Here the biaxial strain in the (001) plane is varied until the density of Ti3Nb2N5 (Immm) comes to 6.47 g/cm³, allowing 0.01 g/cm³ either way. Each run is a PET-MAD-S 1.6 calculation in UPET. Of all the settings one might want, only -1, 0, +1 and +2 % can actually be computed.

At 0 % the result is 6.62 g/cm³. Here it helps to recall that stretching a crystal usually lowers its density. The value is currently too high, so the next run uses +1 % and gives 6.54 g/cm³. A linear estimate based on the last two runs suggests +1.9 %. The closest setting is +2 %, and the calculation there gives 6.47 g/cm³. That counts as a match for the target, and the search is finished after three runs.